# Choosing among films with (10-10) faces by density of states near the Fermi level

We have 10 films with (10-10) faces. We look for one with a density of states near the Fermi level of 1.464 states/eV per atom, within 0.020 states/eV per atom. Each candidate is calculated separately with PBEsol, using VASP. From earlier calculations, each candidate has a known mean nearest-neighbour distance. The table gives them.

```
candidate,crystal structure,film,mean nearest-neighbour distance (Å)
Mg2PtSi(10-10),P6_3/mmc,3.7 Å,2.39
HfTi2CN2(10-10),P-3m1,10.7 Å,2.05
Hf3Ta(10-10),–,"11 Å, Ta at the surface",2.90
Hf2TaC3(10-10),P-3m1,11.1 Å,2.17
NbMo2(10-10),P-3m1,11.6 Å,2.61
LiTa6Ga2C3(10-10),–,"8 Å, Li at the surface",2.27
PdBi(10-10),NiAs type,11.1 Å,2.79
FeGe(10-10),–,"7 Å, Ge at the surface",2.39
Ni2P(10-10),P-62m,15.1 Å,2.21
MoB2(10-10),P6_3/mmc,7.6 Å,1.89
```

For films with (10-10) faces, earlier results link the two properties: a larger mean nearest-neighbour distance mostly comes with a higher density of states near the Fermi level. This tells us which candidate to try.

The first candidate is NbMo2(10-10). Its density of states near the Fermi level comes out as 0.765 states/eV per atom.

Too low. We move to a larger mean nearest-neighbour distance and choose Hf3Ta(10-10) (2.90 Å). This gives 1.459 states/eV per atom.

This is the crystal sought. We found it after two runs.